## Choice of share of Si replaced by Ge for a required mean nearest-neighbour distance in TiSi2 (Fddd)

We need the share of Si replaced by Ge that brings the mean nearest-neighbour distance of TiSi2 (Fddd) to 2.543 Å, within 0.004 Å. Runs are made with PET-MAD-S 1.6 in UPET. The run grid is fixed at 0, 25, 50, 75 and 100 %. Points between these settings cannot be run.

First run, at 50 %: 2.569 Å. Too high. The direction is not yet known. A probe at 100 % gives 2.601 Å.

The last two points, joined by a straight line, hit the target near 9 %. Next run: 0 %. Result: 2.519 Å. A linear estimate puts the target near 29 %. The run at 25 %, the nearest available, gives 2.544 Å. This is within the tolerance. The search ends after four runs.

For reference, each run is listed below in sequence.

```
share replaced (%)  mean nearest-neighbour distance (Å)
50                                                2.569
100                                               2.601
0                                                 2.519
25                                                2.544
```